This search finds the biaxial strain in the (100) plane that brings the maximum zone-centre phonon frequency without LO shift of ZnSiAs2 (I-42d) to 408.31 cm⁻¹, with a tolerance of 0.80 cm⁻¹. All runs were done with PBEsol in Quantum ESPRESSO. Only the settings -3, -2, -1 and 0 % can be used here, so any value in between has to be judged from these runs.

We start at 0 %. This gives 392.17 cm⁻¹. Starting from an extreme setting, the first result was too low. Settings on that side are exhausted by definition, so we move inward to -2 %. The result there is 403.14 cm⁻¹. The last two runs suggest, by a straight line, a setting of about -2.9 %. At -3 %, the closest available, the result is 408.78 cm⁻¹. This is acceptably close to the target of 408.31 cm⁻¹, so the search is complete.

The runs described above are listed here in the order in which they were carried out.

| strain (%) | max. phonon at Γ, no LO shift (cm⁻¹) |
|---|---|
| 0 | 392.17 |
| -2 | 403.14 |
| -3 | 408.78 |